This search looked among 10 films with (110) faces that contain iridium for one with a work function of 4.303 eV, within 0.030 eV. Candidates were calculated one after another using r2SCAN in the unnamed plane-wave code.

The mean nearest-neighbour distance of each candidate was known from earlier calculations and is listed below.

| candidate | crystal structure | film | mean nearest-neighbour distance (Å) |
|---|---|---|---|
| IrRuSi2(110) | P4/mmm | 14.8 Å | 2.46 |
| In2Ir(110) | antifluorite | 4.5 Å | 2.64 |
| LaIrP(110) | I4_1md | 8.7 Å | 2.54 |
| IrRuSiGe(110) | P4mm | 8.2 Å | 2.50 |
| Al2CuIr(110) | Cmme | 10.8 Å | 2.51 |
| Pd2Ir7Ru5Si14(110) | – | 15 Å, Pd at the surface | 2.45 |
| Co2Ir7Ru5Si14(110) | – | 15 Å, Co at the surface | 2.44 |
| IrSnSe(110) | P2_1/c | 8.6 Å | 2.48 |
| IrGeP(110) | Pmn2_1 | 10.1 Å | 2.33 |
| TiAlCoIr(110) | – | 8 Å, Ti at the surface | 2.50 |

Earlier results for films with (110) faces that contain iridium showed that those with a larger mean nearest-neighbour distance mostly had a smaller work function. This guided the choice of candidates. The search started from IrRuSiGe(110), which gave 4.955 eV. Since the value was too high, In2Ir(110) was calculated next, as its mean nearest-neighbour distance of 2.64 Å was larger. The result was 4.284 eV. This was the crystal that had been looked for, and the search ended after two runs.